On the choice of pressure that gives AlGaO3 (R-3) a desired lattice parameter a

We ask what pressure brings the lattice parameter a of AlGaO3 (R-3) to 4.9082 Å, allowing a deviation of 0.0040 Å. The answer is sought through calculations with PBE in Quantum ESPRESSO. At our disposal are runs at the settings 0, 4, 8 and 12 GPa and at no others, and it is within this set that the answer has to be found.

The search opens with a run at 0 GPa, which gives 4.9342 Å. It is known that pressure usually shortens the lattice parameters. With the current value too high, this fixes the side on which the search must continue, and the run with 4 GPa returned 4.9069 Å. With this value inside the tolerance, the search comes to an end. If one interpolates between the runs, the value of exactly 4.9082 Å corresponds to about 3.81 GPa.